**Search among crystals of space group C2/m for a set band gap**

Goal: among 13 crystals of space group C2/m, find one with a band gap of 5.472 eV (tolerance 0.100 eV). Each candidate is calculated separately in GPAW at the r2SCAN level.

Each candidate already has a calculated formation energy. These are:

| candidate | formation energy (eV/atom) |
|---|---|
| Sn6Te2SeS3 | -0.341 |
| YSc4N5 | -2.113 |
| Ta2Nb3As5 | -0.331 |
| KTlPb2I6 | -1.107 |
| YInN2 | -0.947 |
| Pb3TeSe2 | -0.605 |
| ScAlIn2N4 | -0.740 |
| NbMoO4 | -2.342 |
| SnPb5S6 | -0.636 |
| ZrTiSe4 | -1.260 |
| CuPt | -0.135 |
| Ti2SiGeO8 | -2.764 |
| HfO2 | -3.710 |

Earlier results for crystals of space group C2/m show that those with a higher formation energy mostly have a smaller band gap. This guides the choice. For Ti2SiGeO8, taken first, the band gap is 1.592 eV. The result is below target. Next comes HfO2, whose formation energy is lower at -3.710 eV/atom, and it gives 5.495 eV. It meets the target of 5.472 eV. This is the crystal sought.